At which biaxial strain in the (001) plane does the volume per atom of GeO2 (P4_2/mnm) reach 9.63 Å³, within 0.02 Å³? To answer this, calculations with PBEsol in VASP 6.6.1 are run at several settings. A run is possible at each of -1.6, -0.8, 0, +0.8 and +1.6 %, and these are the only settings we can use.

The first run, at 0 %, gives 9.43 Å³. The result up to this point is too low. It is known that stretching a crystal usually gives it more volume, so the setting has to be shifted accordingly, and with +1.6 % the calculation gives 9.64 Å³.

The result is close enough to the target value of 9.63 Å³ to fall within the tolerance, and the search is complete after two runs. By interpolating between the results, we estimate that 9.63 Å³ exactly would correspond to about +1.524 %.